Target volume per atom for Si8Ge7C (C2), varying the biaxial strain in the (001) plane

For Si8Ge7C (C2), the biaxial strain in the (001) plane is varied until the volume per atom is 19.95 Å³ within 0.03 Å³. Each run is an r2SCAN calculation in VASP. Runs are possible only at -0.75, 0, +0.75 and +1.5 %.

The first run, at 0 %, gives 19.52 Å³.

Stretching a crystal usually gives it more volume. With the current value too low, that points to +0.75 %, which gives 19.74 Å³.

The last two runs give a linear estimate of about +1.47 %. Nearest available: +1.5 %, with 19.96 Å³.

Target reached within the tolerance after three runs, so no further runs are needed.